### Band gap across crystals that contain phosphorus: a search for a target value

Among 12 crystals that contain phosphorus, we look for a band gap of 0.251 eV within 0.050 eV, computing each candidate with PBEsol in SIESTA 5.4.2.

Each candidate comes with a known mean atomic mass, as listed here:

```
candidate,mean atomic mass (u)
BiPS4 (I-4),61.37
Y2PBr3 (P4/mmm),74.75
LaP3O9 (C222_1),28.91
GaSbP2 (P-4m2),63.36
Al2BAsP2 (I-4m2),33.61
AlGaAsP (Cm),50.65
Al4Sb2AsP (Cm),57.17
AlIn2Sb2P (I-4m2),88.52
GaIn3P4 (Pm),67.26
Hf3P4 (I-43d),94.20
NaZnP (P4/nmm),39.78
In4SbAs2P (R3m),95.23
```

Among crystals that contain phosphorus, a higher mean atomic mass has mostly gone together with a smaller band gap in earlier results, and the search makes use of this.

Candidate one is Al4Sb2AsP, which yields 0.845 eV. This is too high, so we take a crystal with a higher mean atomic mass next: GaIn3P4, whose mean atomic mass is 67.26 u. It gives 0.661 eV. A linear estimate from the last two results places the target near a mean atomic mass of 89.74 u. We take AlIn2Sb2P, the closest remaining candidate at 88.52 u, and obtain 0.256 eV. The target is met by AlIn2Sb2P, with 0.256 eV. In total we use three runs.